For GaAs (wurtzite) I look for the strain along [0001] under uniaxial stress that brings the density to 5.18 g/cm³ within 0.01 g/cm³. The runs are PBEsol calculations done in GPAW 26.7.0. I can only run calculations at the following settings: 0, +1.2, +2.4 and +3.6 %.

I start at 0 % and obtain 5.22 g/cm³. So far the result is too high. It is known that stretching a crystal usually lowers its density. This points me to +1.2 %, and that run gives 5.18 g/cm³. The result falls inside the tolerance, and I stop the search at this point.